## Lattice parameter b of Al4TeSeS2 (single layer) as a function of share of Al replaced by Ga

For Al4TeSeS2 (single layer), the share of Al replaced by Ga is varied until the lattice parameter b is within 0.0020 Å of 6.5868 Å. The runs use MACE-MPA-0 in MACE 0.3.16. No runs can be made at settings other than 0, 12.5, 62.5, 87.5 and 100 %.

A first run at 87.5 % yields 6.5834 Å. Too low so far. To find out which way to go, a second run is made at 62.5 %, with the result 6.5769 Å.

The previous step went in the wrong direction, so 100 % is tried instead, with the result 6.5881 Å. This meets the target within the tolerance. The search ends after three runs. Interpolated between the runs, the setting for exactly 6.5868 Å is about 96.5 %.

Runs described in this section are collected below in the order they were carried out.

```
share replaced (%)	b (Å)
87.5	6.5834
62.5	6.5769
100	6.5881
```